The question here is at which share of Sn replaced by Ge the density of states near the Fermi level of Sn (Ia-3) reaches 0.297 states/eV per atom, within 0.004 states/eV per atom. I answered it with PBEsol calculations in GPAW 26.7.0. I could run the calculations only at the following settings: 0, 25, 50, 75 and 100 %.

I began at 100 %, which gave 0.207 states/eV per atom. At the extreme setting used first, the result came out too low. This left settings on one side only, and the following run, at 50 %, gave 0.260 states/eV per atom.

From a straight line through the previous two runs, I estimated about 15 %. The nearest setting available was 25 %, where the value came out as 0.285 states/eV per atom. Going further in the same direction, to 0 %, gave 0.296 states/eV per atom. This falls within the tolerance, and the search was complete.